Our question is at what biaxial strain in the (0001) plane the strain normal to the plane of SiO2 (P6_222) reaches 2.4 %, allowing a tolerance of 0.2 %. To answer it, we run calculations with PBE in Quantum ESPRESSO. Only -2, -1, +1 and +2 % are available as settings for the runs, and any answer must be chosen from among them.

Our first calculation, at +1 %, yields -1.2 %.

Since the result so far is too low and since a crystal that is stretched in a plane usually gets thinner across it, the sensible next step is -1 %. Running it gives 1.2 %.

If we draw a straight line through the two most recent results, it meets the target near -2.0 %. We therefore run at -2 %, the closest available setting, and get 2.3 %.

The result lies within the tolerance, which means the search is finished. Reaching 2.4 % took three runs.